The task is to find, among 12 crystals of space group Pmmm, one whose bulk modulus is 94.04 GPa within 4.00 GPa. The bulk modulus comes from PET-MAD-S 1.6 calculations in UPET, run for one candidate at a time.

The volume per atom of each candidate is already known from earlier calculations:

```
candidate,volume per atom (Å³)
ZrVSi2,15.535
TiMoSi2,14.188
HfZnCdPd,17.544
TaNbSiGe,16.405
BaLaAu10,21.909
Ti2AlCu,14.867
Cd2Sn2Te3S,28.233
CsSnI2Cl,42.293
TaVW2,15.839
HfVSi2,15.137
TiVSi2,13.575
ZrTaGe2,17.862
```

In earlier results for crystals of space group Pmmm, the volume per atom and the bulk modulus mostly move in opposite directions. A larger volume per atom therefore points to a lower bulk modulus, and that guides the choice.

1. First up is Cd2Sn2Te3S. Its bulk modulus comes out at 48.59 GPa.
2. That is too low, so the next pick has a smaller volume per atom: BaLaAu10, with 21.909 Å³. It gives 92.75 GPa.

The value is acceptably close to 94.04 GPa, which makes this crystal the answer.